Among 16 crystals of three elements, the one with an elastic constant C11 of 128.98 GPa, within 10.00 GPa, is sought. Candidates are calculated one after another with MACE-MPA-0, using MACE. Earlier calculations give the following values of mean nearest-neighbour distance for the candidates.

\begin{tabular}{lr}
\hline
candidate & mean nearest-neighbour distance (Å) \\
\hline
Zr2W3N5 (R-3m) & 2.21 \\
Fe2CoNi2 (I4/mmm) & 2.44 \\
VGaC2 (R3m) & 1.92 \\
TiVB2 (P4/mmm) & 2.20 \\
ZrNiO3 (R-3) & 2.06 \\
CdPbTe2 (R-3m) & 3.13 \\
Ga5As2P3 (R3m) & 2.41 \\
Sc2PCl3 (P4/mmm) & 2.57 \\
FeNiSn2 (P6/mmm) & 2.65 \\
Mn5CuSe6 (R-3) & 2.67 \\
Zn3GeO4 (P4/mmm) & 2.13 \\
Hf3Ge3N8 (R-3m) & 1.99 \\
SrCeO3 (P3m1) & 2.31 \\
Zn8Ag7Au (Pm-3m) & 2.75 \\
Sr3PN (Pm-3m) & 2.75 \\
TiIrO3 (R3c) & 2.03 \\
\hline
\end{tabular}

Earlier results for crystals of three elements show that a larger mean nearest-neighbour distance mostly goes with a lower elastic constant C11. This tendency guided the choice of candidates.

Zn3GeO4 is calculated first and gives 204.37 GPa. The value exceeds the target. The next candidate therefore has a larger mean nearest-neighbour distance: Ga5As2P3, at 2.41 Å, which gives 134.88 GPa. Its value lies within the tolerance, and it is thus the crystal sought.